Finding the strain along [100] under uniaxial stress that gives BaTiO3 (P4mm) a chosen transverse strain

The strain along [100] under uniaxial stress is varied until the transverse strain of BaTiO3 (P4mm) comes to 0.746 %, within 0.070 %. The runs use LDA in GPAW 26.7.0. Runs can only be done at -2, -1, +1 and +2 %.

Starting at +2 %, the calculation gives -0.596 %. So far the result is too low. It is known that a crystal that is stretched in one direction usually shrinks across it. This points to +1 % as the next setting, which gives -0.307 %. A straight line through the last two points crosses the target at about -2.6 %. Of the available settings, -2 % is nearest. It gives 0.756 %. This result is close enough to the target, so no further run is needed.